# Search over pressure for a prescribed volume per atom of Cs2LiYCl6 (Fm-3m)

At which pressure does Cs2LiYCl6 (Fm-3m) attain a volume per atom of 28.2 Å³, within a tolerance of 0.3 Å³? Calculations with PBE in the unnamed plane-wave code are used to answer this. Calculations are available only at the following settings: 0, 1.5, 3 and 6 GPa.

The search begins at 0 GPa, where the result is 29.9 Å³.
At this stage the result is too high. It is known that pressure lowers the volume per atom. The search therefore moves to 1.5 GPa, where the calculated value is 28.1 Å³.
This result is within the tolerance, and the search ends after two runs.